# Among crystals of space group Cm: a crystal with a specified longitudinal speed of sound

Target: a longitudinal speed of sound of 3.816 km/s, within 0.200 km/s, among 14 crystals of space group Cm. Each candidate is calculated in turn using PET-OMAD-S in UPET. Listed below is the mean atomic mass of each candidate, known beforehand.

| candidate | mean atomic mass (u) |
|---|---|
| GaIn5As3P3 | 80.13 |
| Zr5HfC3N3 | 59.39 |
| Mg4TeSe3 | 57.72 |
| TaNbMo2As8 | 88.76 |
| Ge2Pb2C | 114.33 |
| InB7As3P5 | 35.63 |
| Sc3AlGaIn3N8 | 43.01 |
| AlGa4As3P2 | 59.26 |
| Ga3SbAsP | 72.80 |
| Al2GaIn2Sb5 | 96.21 |
| Al5AsP4 | 33.37 |
| AlGaInAs3 | 72.72 |
| Cd3Pb9Te6SeS5 | 133.62 |
| VGaC2 | 36.17 |

For crystals of space group Cm, earlier data link a higher mean atomic mass to a lower longitudinal speed of sound in most cases, and this steers the selection. The first candidate is VGaC2, with a longitudinal speed of sound of 6.986 km/s. Above target. Next is TaNbMo2As8, whose mean atomic mass is higher, at 88.76 u. It returns 5.323 km/s. That is too high. The next candidate has a higher mean atomic mass: Cd3Pb9Te6SeS5 (133.62 u), which gives 3.099 km/s. The straight line through the two latest results meets the target at a mean atomic mass near 119.16 u. The next candidate, Ge2Pb2C (114.33 u), returns 2.339 km/s. Ge2Pb2C runs against the expected trend and moves away from the target. Other factors besides the mean atomic mass play a part. The search continues. As the value is below the target, Al2GaIn2Sb5 is chosen next for its lower mean atomic mass of 96.21 u. It yields 3.850 km/s. Close enough to 3.816 km/s, so this crystal is the one looked for.